This section looks for the strain along [1-100] under uniaxial stress at which the density of Sb3AsSe3 (R3m) is 5.687 g/cm³, within 0.008 g/cm³. All runs use PBE+D3(BJ) in GPAW. Calculations can be carried out only at the following settings: -2.4, -1.2, 0, +1.2 and +2.4 %.

The search starts at 0 %, which gives 5.614 g/cm³. It is known that stretching a crystal usually lowers its density. With the current value too low, the search moves to -1.2 %, and the run returns 5.653 g/cm³. Next, a linear estimate through the last two runs gives about -2.2 %, so the run is made at -2.4 %, the nearest available. It gives 5.691 g/cm³. This meets the target: at -2.4 % the result is 5.691 g/cm³, after three runs in total.

The table below gives every run from this study in the order it was carried out.

| strain (%) | density (g/cm³) |
|---|---|
| 0 | 5.614 |
| -1.2 | 5.653 |
| -2.4 | 5.691 |